**Finding the biaxial strain in the (001) plane that gives TiSi2 (Fddd) a target density**

At what biaxial strain in the (001) plane does the density of TiSi2 (Fddd) reach 4.042 g/cm³, to within 0.010 g/cm³? This is answered with a series of PET-OMat-S calculations in UPET 0.3.1. The permitted settings are fixed at 0, +1, +2 and +3 %, and no other values can be requested.

At 0 %, the initial run yields 4.072 g/cm³.
At this point the result is too high. It is known that stretching a crystal usually lowers its density, so the search moves to +1 %, obtaining 4.005 g/cm³.
No setting meets the tolerance. The target of 4.042 g/cm³ lies between the results for the neighbouring settings 0 % and +1 %, but neither is close enough. The nearer is 0 %, at 4.072 g/cm³. A straight line between the two results reaches the target at about +0.4 %.